### Finding the crystal among crystals that contain cadmium with the wanted formation energy

The aim here is to find, among 11 crystals that contain cadmium, one with a formation energy of -2.50 eV/atom to within 0.07 eV/atom. Each candidate gets its own PBEsol calculation in Quantum ESPRESSO 7.5, one after the other. The table gives the known mean atomic mass of each candidate.

```
candidate    structure  mean atomic mass (u)
Cd3P2         P4_2/nmc                    80
NaCdO2            R-3m                    42
MgCdSeS           Pmm2                    62
Be3CdTe2S2        Cmm2                    57
ZnCdSi2O6           R3                    33
Mg2Cd3Co3O8         Pm                    43
MgZnCd2F8         Immm                    39
ZnCdO2        I4_1/amd                    52
SrCdAsBr          Pmm2                    89
Sr2InCdHg4        R-3m                   151
MgMnCd2S4           Pm                    54
```

Among crystals that contain cadmium, a higher mean atomic mass has mostly gone with a higher formation energy in earlier results, so that is our guide here.

The first candidate is SrCdAsBr, and it gives -0.92 eV/atom. That is too high, so we moved to a crystal with a lower mean atomic mass: MgZnCd2F8, at 39 u. It gives -2.51 eV/atom. With that, we have found the crystal we wanted, and no further candidates need checking.